This section concerns the biaxial strain in the (0001) plane needed for the density of Cd2GeSnO6 (R3) to reach 7.131 g/cm³, within a tolerance of 0.007 g/cm³. I ran PBE calculations in VASP at successive settings. Calculations can be carried out only at the following settings: -1, -0.5, 0, +0.5 and +1 %.

I began at -0.5 % and obtained 7.199 g/cm³.

It is known that stretching a crystal usually lowers its density. As my value so far was too high, I moved to +0.5 %, where the calculation gave 7.127 g/cm³.

This is close enough to 7.131 g/cm³ to fall within the tolerance, so no further runs were needed.